# Searching crystals that contain cadmium for a chosen shear modulus

Out of 11 crystals that contain cadmium, which one comes to a shear modulus of 8.49 GPa, within 1.00 GPa? We check the candidates one after another with SevenNet-0 in SevenNet 0.13.0. From previous calculations, the candidates have these values of mean nearest-neighbour distance:

| candidate | mean nearest-neighbour distance (Å) |
|---|---|
| Mg2ZnCd2Te5 (R3m) | 2.79 |
| CdHgTeS (R3m) | 2.66 |
| CaZn6CdS8 (P-42m) | 2.41 |
| Cd4Te2SeS (Pm) | 2.68 |
| Li2CdSnS4 (I-42m) | 2.45 |
| Zn2CdGeSn2O8 (C2/m) | 2.10 |
| Zn3Cd6HgTe8Se2 (C2) | 2.73 |
| Mg2Zn2CdO5 (Imm2) | 2.02 |
| CsCdI3 (cubic perovskite) | 3.27 |
| Cd2Co6CN (P4/mmm) | 2.04 |
| CdRh2Ge2Pb (Cm) | 2.66 |

The choice is guided by a pattern seen earlier in crystals that contain cadmium. Those whose mean nearest-neighbour distance is larger mostly have a lower shear modulus.

Our first calculation, for Mg2Zn2CdO5, gives 36.96 GPa. That is too high, so the next pick has a larger mean nearest-neighbour distance: CdHgTeS, at 2.66 Å. It gives 9.16 GPa. That matches the target of 8.49 GPa, so this crystal is the one the search was after.